Using PBE in VASP, we search for the pressure at which the change in volume per atom of RbGeI3 (cubic perovskite) equals -6.907 % to within 0.300 %. In answering this, we are restricted to the settings at which a run can be made, namely 0.5, 1, 1.5 and 2 GPa.

At 2 GPa, the first calculation gives a value of -8.595 %.

The first run was made at one end of the range of settings, and its value came out too low. Only settings on one side of it are left to try, so we turn next to 1.5 GPa, which gives -6.799 %. Since this is within the tolerance of the target, the search ends at this point.